This search goes through 15 crystals that contain sulfur to find one with an effective electron mass of 0.176 mₑ, within 0.020 mₑ. The effective electron mass is calculated for one candidate at a time, using PBEsol in Quantum ESPRESSO 7.5. The table below lists the minimum direct gap for each candidate, as found in earlier calculations.

| candidate | structure | minimum direct gap (eV) |
|---|---|---|
| ZnCd3S4 | P-4m2 | 1.126 |
| BeS | P4_2/mnm | 3.738 |
| ZnIn2S4 | I-4 | 1.507 |
| Zn2TeS | P-4m2 | 0.874 |
| Ga2CuPS2 | I-4m2 | 0.420 |
| CuAgSb2S4 | Pmn2_1 | 1.016 |
| Mg4Pb4SeS7 | Cm | 1.625 |
| B2CS | I-42d | 1.179 |
| IrHS2 | R3m | 1.364 |
| Zn3CdTe2S2 | Cmm2 | 0.650 |
| ZnPbS2 | P-4m2 | 1.505 |
| MgCdS2 | R3m | 1.806 |
| CdSO4 | I-4 | 4.111 |
| MgHgS2 | P3m1 | 0.696 |
| Mg6Cd2Se3S5 | P3m1 | 1.315 |

For crystals that contain sulfur, earlier results suggest that the minimum direct gap and the effective electron mass tend to rise together: a larger minimum direct gap mostly means a larger effective electron mass. That guides which candidate to try.

1. First up is BeS, with an effective electron mass of 0.466 mₑ.
2. That is too high. The next candidate, MgCdS2, has a smaller minimum direct gap (1.806 eV) and gives 0.184 mₑ.

This crystal meets the target of 0.176 mₑ within the tolerance, and the search ends.